One of 11 crystals that contain germanium is to be identified whose minimum direct gap comes to 0.441 eV, within 0.100 eV. The candidates are calculated in turn with LDA in FLEUR. All calculations use structures relaxed beforehand with r2SCAN. The mean atomic mass of each candidate is already known and is listed in the following table.

```
candidate                   mean atomic mass (u)
ZrGeSn2O8 (Cmm2)                            44.1
MgGeAs2 (I-42d)                             61.7
Si3GeO8 (Cmmm)                              23.7
GeC (zinc blende)                           42.3
ZrHfGe2O8 (P2)                              45.2
CsGeBr3 (cubic perovskite)                  89.1
MgCdSiGeO6 (R3)                             33.3
Hf3GeO8 (Pmmm)                              61.3
Si2Ge (I4_1/amd)                            42.9
Mg2GeSnO6 (C2/m)                            33.6
GeC (P6_3mc)                                42.3
```

In earlier results for crystals that contain germanium, the mean atomic mass and the minimum direct gap mostly move in opposite directions, a higher mean atomic mass corresponding to a smaller minimum direct gap. This trend directs the search.

The first calculation, for Hf3GeO8, yields a minimum direct gap of 1.502 eV.

Too high a result calls for a higher mean atomic mass. The candidate CsGeBr3, at 89.1 u, gives 0.534 eV.

This is the crystal that was looked for, and the search stops here.